The ionisation energy of films that contain nitrogen and the choice of one crystal to match a target

Using PBE in CP2K, we calculated the ionisation energy of one candidate at a time, looking among 14 films that contain nitrogen for a value of 6.800 eV within 0.100 eV. Before the search, we gathered the band gap of each candidate from earlier calculations:

| candidate | crystal structure | film | band gap (eV) |
|---|---|---|---|
| In4As2PN(010) | Cm | 10.3 Å | 0.493 |
| ZnSiN2(11-20) | P3m1 | 6.2 Å | 1.405 |
| Ta3N5(001) | Cmcm | 5.2 Å | 0.829 |
| ZrWN2O2(010) | Pc | 15.3 Å | 1.705 |
| ScAlIn2N4(010) | – | 9 Å, Al at the surface | 0.703 |
| AlBPN(11-20) | P3m1 | 11.1 Å | 1.560 |
| Sc3AlInN5(010) | Imm2 | 9.0 Å | 1.194 |
| AlIn2N3(110) | – | 11 Å, Al at the surface | 0.308 |
| ZnGeN2(100) | Pna2_1 | 11.0 Å | 0.998 |
| Ca2HN(11-20) | P-3m1 | 5.3 Å | 0.799 |
| Sc5InN6(100) | C2/m | 6.8 Å | 0.835 |
| BN(110) | zinc blende | 11.5 Å | 2.510 |
| TaNO(001) | C2/m | 19.3 Å | 1.727 |
| GaInN2(010) | Pmc2_1 | 11.8 Å | 0.480 |

Among films that contain nitrogen, earlier results showed that the ionisation energy was mostly higher where the band gap was larger. The search followed this trend. Starting with Sc5InN6(100), we found an ionisation energy of 3.820 eV. The value lay below the target, so the search moved to a larger band gap. For BN(110), with 2.510 eV, the calculation gave 6.766 eV. With the value inside the tolerance around the target of 6.800 eV, this crystal was the answer, found after two runs.